Screening crystals of space group P2 for a target formation energy

Candidates from 13 crystals of space group P2 are calculated one by one with PBE in the unnamed plane-wave code until one has a formation energy of -2.4990 eV/atom within 0.1000 eV/atom. Earlier calculations give the following values of volume per atom for the candidates.

| candidate | volume per atom (Å³) |
|---|---|
| ZrHfTi2O8 | 13.1 |
| HfTi2RuO8 | 12.4 |
| Y2Sc2AlIn3N8 | 12.6 |
| GeSnBi2Sb2Te8 | 35.0 |
| SnBiSbTe4 | 35.9 |
| GeSnO4 | 16.2 |
| TiTaNbSi6 | 14.5 |
| GeBiSbTe4 | 34.2 |
| GeSnBi2Sb2Se8 | 29.1 |
| Hf2TiSnO8 | 13.7 |
| TiNbAl4 | 16.8 |
| GeSnBi2Sb2S8 | 25.9 |
| In3Cu5O4 | 17.3 |

Since earlier results for crystals of space group P2 show that a larger volume per atom mostly goes with a higher formation energy, the choice follows this trend.

We start with Y2Sc2AlIn3N8, whose formation energy comes out as -0.8084 eV/atom.

Since the result is too high, we turn to a smaller volume per atom and take HfTi2RuO8 (12.4 Å³). It gives -2.5321 eV/atom.

This crystal matches the target of -2.4990 eV/atom within tolerance and is the one sought, found after two runs.